### SiGe6Sn (Cm): determination of the biaxial strain in the (001) plane required for a specified volume per atom

This memo sets out a search for the biaxial strain in the (001) plane giving SiGe6Sn (Cm) a volume per atom of 22.958 Å³ within 0.090 Å³, using PBEsol calculations in GPAW 26.7.0. For this study, calculations are possible at -3, -1.5, 0, +1.5 and +3 % and at no other setting.

The initial run was made at 0 % and gave 23.900 Å³. With the current result too high, the search moves to -1.5 %, because stretching a crystal usually gives it more volume. The new value is 23.426 Å³. A straight line through the last two runs reaches the target at about -3.0 %. The nearest available setting is -3 %, which gives 22.961 Å³. That is close enough to the target, and the search stops at this point.